The question here is which of 9 crystals with the rock-salt structure that contain phosphorus has a density of states near the Fermi level of 0.537 states/eV per atom, within 0.040 states/eV per atom. The density of states near the Fermi level is calculated one candidate at a time with PBE in CP2K. From previous calculations, the mean nearest-neighbour distance is known for all of the candidates. These values are collected in the table.

```json
[
  {"candidate": "HfP", "mean nearest-neighbour distance (Å)": 2.6154},
  {"candidate": "SnP", "mean nearest-neighbour distance (Å)": 2.8141},
  {"candidate": "YP", "mean nearest-neighbour distance (Å)": 2.8366},
  {"candidate": "ScP", "mean nearest-neighbour distance (Å)": 2.6580},
  {"candidate": "WP", "mean nearest-neighbour distance (Å)": 2.4771},
  {"candidate": "MoP", "mean nearest-neighbour distance (Å)": 2.4763},
  {"candidate": "AlP", "mean nearest-neighbour distance (Å)": 2.5376},
  {"candidate": "BP", "mean nearest-neighbour distance (Å)": 2.1604},
  {"candidate": "NbP", "mean nearest-neighbour distance (Å)": 2.5402}
]
```

For crystals with the rock-salt structure that contain phosphorus, previous calculations suggest that a larger mean nearest-neighbour distance usually goes together with a smaller value of the density of states near the Fermi level. The search made use of this trend. Starting with AlP, the density of states near the Fermi level comes out as 0.335 states/eV per atom. The result lies below the target, so MoP is tried next, as its mean nearest-neighbour distance is smaller (2.4763 Å). It gives 1.266 states/eV per atom. The value is too high. The next choice is therefore WP, which has a larger mean nearest-neighbour distance of 2.4771 Å, and its result is 1.056 states/eV per atom. At this point the search has to end. The results so far, read together with the rule we followed, point to a mean nearest-neighbour distance somewhere between 2.4771 Å and 2.5376 Å, but there is no candidate left to try in that interval. Of the three runs, the one for AlP came nearest, giving 0.335 states/eV per atom.